### Which of the crystals that contain barium has the wanted Young's modulus?

Which of 9 crystals that contain barium has a Young's modulus of 273.05 GPa, to within 2.00 GPa? We calculate the Young's modulus for one candidate at a time, using PET-MAD-S 1.6+D3(BJ) in UPET.

We start from what earlier calculations have already established, namely the volume per atom of each candidate, given in the table that follows.

| candidate | volume per atom (Å³) |
|---|---|
| BaSrF4 (P4/mmm) | 17.8 |
| BaSrCa2N2Cl2 (R3m) | 21.6 |
| Ba3SrF8 (Pm-3m) | 18.7 |
| BaPbF4 (P4/nmm) | 17.3 |
| Ba2TiSnO6 (P4/mmm) | 13.3 |
| Ba3CaBr8 (Pm-3m) | 35.5 |
| BaSr7Zn4S12 (Pm) | 23.6 |
| BaSrF4 (P4/nmm) | 17.8 |
| Ba3CaCl8 (Pm-3m) | 30.4 |

Earlier results for crystals that contain barium show that volume per atom and Young's modulus mostly move in opposite directions, so that a larger volume per atom tends to go with a smaller value of Young's modulus. We use this to guide the choice among the candidates. For BaSrF4 (P4/nmm), our first candidate, the result is 81.71 GPa. That falls short, so we pick a candidate with a smaller volume per atom, namely Ba2TiSnO6 (13.3 Å³), which yields 273.36 GPa. The result meets the condition, so this is the crystal sought, found after two runs.